# A wanted ionisation energy among films with (010) faces that contain sulfur

The search covers 8 films with (010) faces that contain sulfur and looks for an ionisation energy of 6.19 eV ± 0.05 eV. Each candidate gets its own LDA calculation in VASP. These calculations use structures relaxed earlier with PBE. Earlier calculations supply the band gaps listed here for all candidates.

```
candidate       crystal structure    film  band gap (eV)
Ge2TeS(010)                    Cm   6.0 Å            0.8
Cd4SeS3(010)                   Cm  10.6 Å            1.4
Zn2CdSe2S(010)                 Cm   4.1 Å            2.2
Cu2GeS3(010)                   Cc  11.3 Å            0.3
Ge5Te4S(010)                   Cm   8.3 Å            0.8
ScInS3(010)                    Cm   3.8 Å            2.0
Ge4SnTe4S(010)                 Cm   8.4 Å            0.8
GeSnS2(010)                    Cm   7.9 Å            1.0
```

Earlier results for films with (010) faces that contain sulfur show a trend: the band gaps and ionisation energies mostly rise together. This trend steers the choice of the next candidate.

The search begins with ScInS3(010), whose ionisation energy is 6.58 eV.

The result exceeds the target. We move to a smaller band gap and pick Cd4SeS3(010) (1.4 eV), which gives 6.18 eV.

That is within the tolerance, so this crystal is the one sought. The search stops here.